At what biaxial strain in the (001) plane does the in-plane stress of ZnHg2Pd (Pmm2) reach -1.79 GPa, within 0.30 GPa? Calculations with PBEsol in GPAW are used to answer this. Runs can be performed only at -3, -1.5, +1.5 and +3 %.

Starting at +3 %, one obtains 1.83 GPa.

It is known that more stretching needs more tensile stress. With the current value too high, the appropriate next setting is therefore -1.5 %, giving -1.93 GPa.

This falls within the tolerance of the target, so the search ends.